## Locating a specified maximum zone-centre phonon frequency without LO shift among crystals of space group Cm

Target: a maximum zone-centre phonon frequency without LO shift of 290.5 cm⁻¹, within 10.0 cm⁻¹, among 12 crystals of space group Cm. Each candidate is calculated with PET-OMat-S in UPET 0.3.1, one after the other. Earlier calculations provide the volume per atom for the candidates as follows.

| candidate | volume per atom (Å³) |
|---|---|
| MnCdS2 | 24.024 |
| Nb2MoSi5Ge | 14.710 |
| ZrNb2MoN4 | 11.192 |
| Ge3Sn2Se4S | 25.209 |
| TaNb2Al7Ni2 | 15.242 |
| Nb5VN3 | 13.307 |
| TaNb3Bi2As2 | 20.573 |
| Ti2Pt2SeS7 | 19.997 |
| LaYTa2S8 | 23.891 |
| MgNiSe2 | 22.390 |
| Nb4VC2N3 | 10.845 |
| In3NiSn | 23.667 |

Earlier results for crystals of space group Cm show that those with a larger volume per atom mostly have a lower maximum zone-centre phonon frequency without LO shift. The search uses this to choose the next candidate.

Calculation of Ge3Sn2Se4S comes first and gives 226.9 cm⁻¹.

The result lies below the target. Next is MgNiSe2, whose volume per atom of 22.390 Å³ is smaller, and the calculation gives 296.1 cm⁻¹.

This crystal is the one that was looked for, and the search ends after two runs.